**Strain along [001] under uniaxial stress needed for ZrN (rock salt) to reach a target volume per atom**

Calculations with PW91 in SIESTA were run to find the strain along [001] under uniaxial stress that brought the volume per atom of ZrN (rock salt) to 12.194 Å³ within 0.010 Å³. Runs were possible only at 0, +1, +2 and +3 %.

The starting point was +3 %. The result was 12.437 Å³. Because stretching a crystal usually gives it more volume, and because the value so far was too high, the search continued with +1 %. This run gave 12.278 Å³. A straight line through the last two runs reached the target at about -0.1 %. The nearest available setting was 0 %, which gave 12.200 Å³. This was within the tolerance, and the search ended after three runs.

All runs from the steps above were collected in the table below, earliest first.

| strain (%) | volume per atom (Å³) |
|---|---|
| 3 | 12.437 |
| 1 | 12.278 |
| 0 | 12.200 |